The task is to find a crystal with a band gap of 3.5 eV, within 0.1 eV, among 10 crystals that contain gallium. Each candidate is calculated separately with LDA in GPAW. The table below lists the mean nearest-neighbour distance of each candidate, as known from earlier calculations.

```json
[
  {"candidate": "Al3GaO6", "structure": "R3", "mean nearest-neighbour distance (Å)": 1.864},
  {"candidate": "ScHfGaAu", "structure": "F-43m", "mean nearest-neighbour distance (Å)": 2.866},
  {"candidate": "Ga3InP4", "structure": "I-42m", "mean nearest-neighbour distance (Å)": 2.373},
  {"candidate": "GaInSeS", "structure": "P3m1", "mean nearest-neighbour distance (Å)": 2.474},
  {"candidate": "ZnGa2S4", "structure": "I-4", "mean nearest-neighbour distance (Å)": 2.287},
  {"candidate": "GaSiGe2", "structure": "P2", "mean nearest-neighbour distance (Å)": 2.563},
  {"candidate": "ScGaN2", "structure": "R-3m", "mean nearest-neighbour distance (Å)": 2.149},
  {"candidate": "Ga2AsP", "structure": "Pmc2_1", "mean nearest-neighbour distance (Å)": 2.373},
  {"candidate": "GaB3AsN3", "structure": "Cm", "mean nearest-neighbour distance (Å)": 1.559},
  {"candidate": "GaH2N", "structure": "P3m1", "mean nearest-neighbour distance (Å)": 1.318}
]
```

Among crystals that contain gallium, a larger mean nearest-neighbour distance has in earlier results mostly gone together with a smaller band gap. The search draws on this tendency.

The first candidate is ZnGa2S4. Its band gap comes out as 2.3 eV. The next candidate, ScGaN2, has a smaller mean nearest-neighbour distance of 2.149 Å, since the last result was too low. It gives 1.4 eV. The result for ScGaN2 moved away from the target, against the rule of thumb. The mean nearest-neighbour distance is evidently not all that counts. The search continues. Since the value is too low, the next candidate should have a smaller mean nearest-neighbour distance. For GaB3AsN3 (1.559 Å), the result is 0.3 eV. Contrary to the rule of thumb, GaB3AsN3 takes the result further from the target. Other factors besides the mean nearest-neighbour distance must play a part. We go on. Since the value is too low, the next candidate should have a smaller mean nearest-neighbour distance. For GaH2N (1.318 Å), the result is 3.4 eV. The tolerance is satisfied. The search ends with this crystal.